## The share of Ge replaced by Si at which GeSn (R3m) reaches a chosen formation energy

We look for the share of Ge replaced by Si that brings the formation energy of GeSn (R3m) to 0.1671 eV/atom, allowing a deviation of 0.0040 eV/atom. Each run uses PBEsol in the unnamed plane-wave code. Only the settings 0, 40, 60, 80 and 100 % are available for the runs, so the answer has to be one of these.

Starting at 0 %, we obtain 0.0886 eV/atom. Next comes 40 %, which gives 0.1335 eV/atom. It is chosen because the first run, made at the extreme setting, gave a value that was too low, so only settings on the opposite side are left to try. The result improved without reaching the target. Continuing in the same direction to 80 % yields 0.1795 eV/atom. From a straight line through the two latest points, the target should be near 69 %. At 60 %, the nearest possible setting, we get 0.1581 eV/atom. Since 60 % and 80 % are neighbouring settings whose results enclose the target of 0.1671 eV/atom, and neither result falls within the tolerance, no available setting meets the target. We report 60 %, which comes closest with 0.1581 eV/atom. A straight line between the two results puts the target at about 68 %.

For reference, all runs from this solution are collected here in the order they were carried out.

```
share replaced (%),formation energy (eV/atom)
0,0.0886
40,0.1335
80,0.1795
60,0.1581
```